### A target Debye temperature among crystals that contain mercury

Search among 9 crystals that contain mercury for a Debye temperature of 211.79 K, within 3.00 K. Each candidate is calculated separately with RPBE, using SIESTA 5.4.2.

From earlier calculations, the mean nearest-neighbour distance of every candidate is known. The values are:

```
candidate         structure  mean nearest-neighbour distance (Å)
NaLiHg                P-6m2                                3.012
Rb2CdHgF6             Fm-3m                                2.470
Hg4TeS3               P-4m2                                2.643
HgTe               wurtzite                                2.879
NaAuHg                P-6m2                                2.978
CdHgSeS                P3m1                                2.655
RbHgF3     cubic perovskite                                2.523
HgTe            zinc blende                                2.879
MgHgTeSe                R3m                                2.723
```

Earlier results for crystals that contain mercury show that those with a larger mean nearest-neighbour distance mostly have a lower Debye temperature. This guides the choice of the next candidate. We start with Hg4TeS3. The result is 162.62 K. Since the value is below the target, we move to a smaller mean nearest-neighbour distance and take Rb2CdHgF6, whose mean nearest-neighbour distance is 2.470 Å. The result is 242.22 K. The linear estimate from the last two results is a mean nearest-neighbour distance of about 2.536 Å. The closest remaining candidate is RbHgF3, at 2.523 Å, which gives 211.62 K. This crystal meets the target 211.79 K within the tolerance, so it is the one sought. The search ends after three runs.